My aim was to find the biaxial strain in the (10-10) plane for which the strain normal to the plane of ZnHgSe2 (P3m1) comes to -1.59 % with an accuracy of 0.20 %. I did this with LDA in CP2K 2026.2. Only -1.6, -0.8, +0.8 and +1.6 % could be used as settings in my runs.

The first calculation was at +0.8 %, and the result was -0.88 %.

The value so far was too high. Since a crystal that is stretched in a plane usually gets thinner across it, I moved to +1.6 %, which gave -1.70 %.

Because this result is within the tolerance of the target, I did not need any further runs.